Using DD-r2SCANH in VASP 6.6.1, I calculate the band gap of 15 crystals that contain silver one at a time until one gives 4.730 eV within 0.090 eV. Before these calculations, the structures were relaxed with HSE06.

I already have the mean atomic mass for every candidate, as listed here.

```
candidate     structure  mean atomic mass (u)
AlAgO2             R-3m                    42
YAgO2          P6_3/mmc                    57
Ag3TeC3S2N3          Cm                    49
Y2CuAgO4          P-6m2                    52
AlAgTe2           I-42d                    98
AlAgSe2           I-42d                    73
AgTeCN              R3m                    65
AlAgS2            I-42d                    50
AlAgSe2            R-3m                    73
AlAgS2             R-3m                    50
Y2CuAgO4          P-3m1                    52
Al2Ag2TeSe3          C2                    79
AgCSN               R3m                    41
GaAgO2             R-3m                    52
AlAgTeSe     I2_12_12_1                    85
```

Earlier results for crystals that contain silver show that those with a higher mean atomic mass mostly have a smaller band gap. I used this to choose among the candidates.

My first calculation is for AgTeCN and gives 3.587 eV. The result is too low. I move to a lower mean atomic mass and try AlAgO2 (42 u), which gives 3.210 eV. Contrary to the rule of thumb, AlAgO2 took the value further from the target. The mean atomic mass clearly does not decide everything, and I go on. To bring the value up, I pick AgCSN, with a lower mean atomic mass (41 u), and get 4.696 eV. This crystal meets the target of 4.730 eV, which ends the search.